Screening crystals of two elements to match a target longitudinal speed of sound

Which of 8 crystals of two elements had a longitudinal speed of sound of 4.927 km/s, within 0.200 km/s? To find out, we calculated the longitudinal speed of sound of one candidate at a time, using AM05 in VASP 6.6.1.

Earlier calculations had given us the volume per atom for each candidate. The table below lists them.

\begin{tabular}{lr}
\hline
candidate & volume per atom (Å³) \\
\hline
CdSe (zinc blende) & 28.546 \\
In2Ir (P4/mmm) & 19.950 \\
BaB6 (Pm-3m) & 10.920 \\
ZnO (zinc blende) & 11.907 \\
Mg2Pb (antifluorite) & 27.086 \\
CoPt3 (Cu3Au type) & 13.921 \\
LaS (rock salt) & 24.484 \\
ScN (rock salt) & 11.184 \\
\hline
\end{tabular}

Among crystals of two elements, a larger volume per atom had mostly gone together with a lower longitudinal speed of sound in earlier results. This pattern helped us decide which candidate to try.

1. As the first candidate we took Mg2Pb. The result was 3.473 km/s.
2. This was too low, so next we chose a crystal with a smaller volume per atom: LaS, whose volume per atom is 24.484 Å³. It gave 5.009 km/s.

The search was finished. LaS had a value of 5.009 km/s, which met the target of 4.927 km/s, after two runs.